The static permittivity of GeO2 (P3_221) depends on the share of Ge replaced by Ti. Runs with PBE in VASP are used to find where it comes to 8.57, within 0.10. Runs can only be done at 0, 33.3, 66.7 and 100 %. Nothing in between is available.

At 0 %, the first calculation yields 6.35. Run 1 was at an end of the available range. The value was too low. The search continues on the one remaining side. Setting 66.7 % gives 7.31. The target is still ahead in the same direction. At 100 %, the result is 8.50. This lies within the tolerance, and the search ends.